We want the mean nearest-neighbour distance of LaIrSi3 (I4mm) to come to 2.532 Å, within 0.002 Å, and ask which biaxial strain in the (001) plane achieves this. The answer comes from r2SCAN calculations in the unnamed code. Only the settings -2, -1, 0, +1 and +2 % are open to calculation, and no values in between can be tried.

The first run, at 0 %, gives 2.541 Å. So far the value is too high. Physics gives a clear hint here: stretching a crystal usually moves its atoms apart. Following that hint, we move to -2 % and obtain 2.521 Å. A straight line through the last two runs reaches the target at about -0.9 %. The nearest setting available is -1 %, which gives 2.531 Å. That is close enough to the target of 2.532 Å, so we stop.